### Finding a target density among crystals of space group R-3m

The question was which of 12 crystals of space group R-3m had a density of 5.34 g/cm³, within 0.10 g/cm³. It was answered by r2SCAN calculations in VASP, one candidate after another.

Each candidate's mean atomic mass was known beforehand, as listed here.

| candidate | mean atomic mass (u) |
|---|---|
| NaBiO2 | 66.0 |
| GeB4 | 23.2 |
| ScAuO2 | 68.5 |
| BSb | 66.3 |
| Ge2SeS | 64.1 |
| CoCu5S8 | 45.2 |
| Si3Ge3N8 | 29.6 |
| Zn2Ga3InO8 | 41.6 |
| RuMoN2 | 56.3 |
| Zr3Hf2O10 | 52.7 |
| ZrHfSe4 | 97.6 |
| Ti4CN3 | 30.7 |

In earlier results for crystals of space group R-3m, those with a higher mean atomic mass mostly also had a higher density, and this trend guided the search.

The search started from ZrHfSe4, which gave 7.28 g/cm³.

Since the value was too high, ScAuO2 was calculated next, as its mean atomic mass of 68.5 u was lower. The result was 8.18 g/cm³.

Against expectation from the mean atomic mass, the result for ScAuO2 moved away from the target. The search continued with other candidates. Since the value was too high, Ti4CN3 was calculated next, as its mean atomic mass of 30.7 u was lower. The result was 5.26 g/cm³.

The search ended here, since this crystal was the one being looked for.